Identifying which of the films that contain tin meets a set work function

Calculations with PBEsol in VASP were run on one candidate at a time to find which of 10 films that contain tin had a work function of 4.425 eV, within 0.020 eV.

The following values of mean nearest-neighbour distance, one per candidate, came from earlier calculations.

| candidate | crystal structure | film | mean nearest-neighbour distance (Å) |
|---|---|---|---|
| LiMgSn(110) | half-Heusler | 11.2 Å | 2.7990 |
| AuSn2(001) | I4/mmm | 6.5 Å | 2.9587 |
| NiSnSb2(11-20) | R3m | 4.2 Å | 2.5051 |
| NiCu2Sn(100) | Pmmn | 8.6 Å | 2.5525 |
| Ni3Sn4(001) | C2/m | 5.0 Å | 2.5257 |
| NiAuPdSn(11-20) | P3m1 | 4.0 Å | 2.5102 |
| Ni2AgSn(110) | Heusler | 4.3 Å | 2.5804 |
| SnSe(110) | rock salt | 18.9 Å | 2.8652 |
| CoAg2Sn(100) | P4/nmm | 4.1 Å | 2.5694 |
| ScSn2S3(001) | – | 8 Å, Sn at the surface | 2.6419 |

Candidates were picked using a trend seen in earlier results for films that contain tin, where those with a larger mean nearest-neighbour distance mostly showed a smaller work function.

The search began with CoAg2Sn(100), whose work function came out as 4.363 eV. Since the last result fell short of the target, Ni3Sn4(001) was tried next, as its mean nearest-neighbour distance of 2.5257 Å was smaller. It gave 4.417 eV. With a result within the tolerance around the target of 4.425 eV, this crystal was taken as the match after two runs.